# Finding the biaxial strain in the (0001) plane at which Cd4TeSe3 (P3m1) reaches a target volume per atom

At which biaxial strain in the (0001) plane does the volume per atom of Cd4TeSe3 (P3m1) come to 32.31 Å³, within 0.09 Å³? This was determined from PBE calculations in VASP. Within this study, runs can be made at -2.4, -1.2, 0, +1.2 and +2.4 % and at no other setting.

Our initial setting of 0 % gives 31.39 Å³. At this stage the result was too low. It is known that stretching a crystal usually gives it more volume, so +2.4 % was chosen next, giving 32.27 Å³. This lies within the tolerance, and the search for 32.31 Å³ ended after two runs.